# Pressure required for a target lattice parameter a in ZrTi2MoN4 (R3m)

The question is which pressure brings the lattice parameter a of ZrTi2MoN4 (R3m) to 3.067 Å, with a tolerance of 0.001 Å. It is answered with PBE calculations in CP2K 2026.2. The available settings are limited to 0, 1.5, 3 and 4.5 GPa.

At 0 GPa, the first calculation gives 3.079 Å. The next run uses 3 GPa and gives 3.067 Å. It was chosen because the value so far is too high and pressure usually shortens the lattice parameters. The value falls inside the tolerance, which ends the search.